# Selection of a crystal from crystals that contain titanium for a set formation energy

The aim was to find which of 12 crystals that contain titanium had a formation energy of -2.9327 eV/atom, within 0.1000 eV/atom. The formation energy was calculated with PBE in Quantum ESPRESSO for one candidate at a time.

The table below gives the mean nearest-neighbour distance of every candidate, as known from previous calculations.

| candidate | structure | mean nearest-neighbour distance (Å) |
|---|---|---|
| TiNbN2 | P4/mmm | 2.16 |
| Cs2TiAgF6 | Fm-3m | 2.30 |
| BaTi3O6 | P4/mmm | 2.09 |
| CaHfTiPbO6 | P-42c | 2.11 |
| Ti2GaCu | P4/mmm | 2.72 |
| ZrTiSi2 | P-6m2 | 2.55 |
| Ti2ZnPt | P4mm | 2.71 |
| HfTiTaNbO8 | Cmm2 | 2.03 |
| HfTi2RuO8 | P422 | 1.97 |
| HfTi3 | Imm2 | 2.93 |
| TiMoGe2 | P-6m2 | 2.65 |
| CaTi2PbO6 | I-42m | 2.09 |

The choice of candidates was guided by earlier results for crystals that contain titanium, in which the formation energy was mostly higher where the mean nearest-neighbour distance was larger.

TiNbN2 was calculated first, and its formation energy was found to be -1.3669 eV/atom. To lower the result, a candidate with a smaller mean nearest-neighbour distance was selected, namely HfTiTaNbO8 (2.03 Å). It gave -2.8973 eV/atom. The crystal was therefore the one sought, and the search concluded.